The question here is which of 11 crystals of three elements has a minimum direct gap of 1.477 eV, within 0.200 eV. The minimum direct gap is calculated one candidate at a time with PBE0@PBE in GPAW. The crystal structures used here had been relaxed beforehand with PBEsol.

For all candidates, the mean atomic mass is known in advance. The values are as follows.

```
candidate,mean atomic mass (u)
BaSb2O6 (P-31m),52.98
W2MoO9 (Cmmm),50.64
SnSiO4 (I4_1md),35.13
Ag2AuI3 (Cmcm),132.24
ZnBe3O4 (I-42m),19.55
InAlN2 (P2/m),42.45
NaO3F (P2_13),18.00
ZnTeO4 (F-43m),42.83
Pb2SeS (P2/m),131.36
SrLiAs (P-6m2),56.49
In2AsP (P-4m2),83.88
```

Since earlier results for crystals of three elements show that a higher mean atomic mass mostly goes with a smaller minimum direct gap, the mean atomic mass serves as a guide in this search.

The search begins with SrLiAs. Its calculated minimum direct gap is 2.227 eV.

That is above the target, so we choose In2AsP, whose mean atomic mass of 83.88 u is higher. It gives 1.410 eV.

Since this is within the tolerance of the target, no further crystals need to be examined.